## Which biaxial strain in the (11-20) plane gives Mg (hcp) the volume per atom we want?

For Mg (hcp), which biaxial strain in the (11-20) plane gives a volume per atom of 22.243 Å³, within 0.030 Å³? I find out by running PBEsol calculations in VASP 6.6.1. For this exercise, runs are possible at -2.4, -1.6, -0.8 and 0 % only.

The first calculation is at 0 %. It gives 22.497 Å³. The current result is too high. I use the fact that stretching a crystal usually gives it more volume to choose the side, and run −1.6 %. The result is 21.982 Å³. The linear estimate from the last two runs is about −0.79 %. I use −0.8 %, the nearest available setting, which gives 22.229 Å³. That meets the target: at −0.8 %, the result is 22.229 Å³, after three runs in total.